The aim is to find, among 12 films with (111) faces, one with a surface energy of 1.41 J/m², to within 0.07 J/m². Candidates are calculated one after another with EAM, using LAMMPS 22 Jul 2025.

Here are the mean nearest-neighbour distances of all candidates, taken from earlier calculations.

```
candidate   crystal structure    film  mean nearest-neighbour distance (Å)
Pt(111)                   fcc  11.5 Å                                2.701
Ag3Pd(111)         Cu3Au type   7.1 Å                                2.797
Co3W(111)          Cu3Au type   8.3 Å                                2.468
Au3Pt(111)         Cu3Au type   7.0 Å                                2.802
AuPd3(111)         Cu3Au type  11.3 Å                                2.740
Ru(111)                   fcc  17.6 Å                                2.714
Ag(111)                   fcc  14.0 Å                                2.875
Ni(111)                   fcc  18.0 Å                                2.479
NiAu3(111)         Cu3Au type  11.5 Å                                2.722
Al2Pd(111)       antifluorite  13.7 Å                                2.574
TiAg3(111)         Cu3Au type   4.7 Å                                2.794
Nb(111)                   bcc  13.2 Å                                2.732
```

Earlier results for films with (111) faces show that those with a larger mean nearest-neighbour distance mostly have a lower surface energy. This guides the choice of the next candidate.

Candidate 1 is TiAg3(111). The calculation gives 1.02 J/m². The result is too low. We move to a crystal with a smaller mean nearest-neighbour distance, Ru(111) (2.714 Å), which gives 2.67 J/m². The result is too high. We move to a crystal with a larger mean nearest-neighbour distance, AuPd3(111) (2.740 Å), which gives 1.36 J/m². This crystal is the one that was looked for, so the search stops here.